Which of the 8 crystals that contain indium has a band gap within 0.04 eV of 0.17 eV? I calculated the candidates in turn with PBEsol, using FLEUR MaX-R8.1. Structural relaxation was carried out separately, with PBE, prior to these calculations.

Each candidate's mean atomic mass, which was available beforehand, is given below.

```
candidate  structure  mean atomic mass (u)
GaInO3           R32                 46.51
GaIn3As4       P-43m                 89.23
GaInN2         P-4m2                 53.14
MgIn          P4/mmm                 69.56
In3Au         P4/mmm                135.36
Sc5InN6         C2/m                 35.30
ScIn3N4        P-43m                 55.68
Y2AlIn5       I4/mmm                 97.36
```

Earlier results for crystals that contain indium show that those with a higher mean atomic mass mostly have a smaller band gap, and this is used to guide the choice of candidates.

The first candidate is GaIn3As4, with a calculated band gap of 0.00 eV. Since the result is below the target, I chose a crystal with a lower mean atomic mass, namely MgIn (69.56 u), which gave 0.00 eV. Too low, so GaInN2 was next, as its mean atomic mass of 53.14 u is lower. The result was 0.15 eV. This crystal is therefore the one that was sought.